Using PBE in CP2K 2026.2, we search for the pressure at which the effective hole mass of Ba3Ti2PbO9 (Amm2) equals 1.33 mₑ, give or take 0.01 mₑ. Since calculations could be done at 0, 4, 8 and 16 GPa only, the question must be answered among these values.

A first calculation at 0 GPa yields 1.48 mₑ.

Too high at the outermost setting: the remaining candidates all lie on one side. Moving to 4 GPa, we obtain 1.36 mₑ.

The step helped but was too small, so we continue to 16 GPa and find 1.28 mₑ.

A linear estimate based on the last two results gives about 8.5 GPa. The closest setting available is 8 GPa, and there the result is 1.33 mₑ.

That is close enough to 1.33 mₑ, and the search stops after four runs.

All of the calculations mentioned so far appear below, listed in the order in which they were run.

\begin{tabular}{lr}
\hline
pressure (GPa) & hole mass (mₑ) \\
\hline
0 & 1.48 \\
4 & 1.36 \\
16 & 1.28 \\
8 & 1.33 \\
\hline
\end{tabular}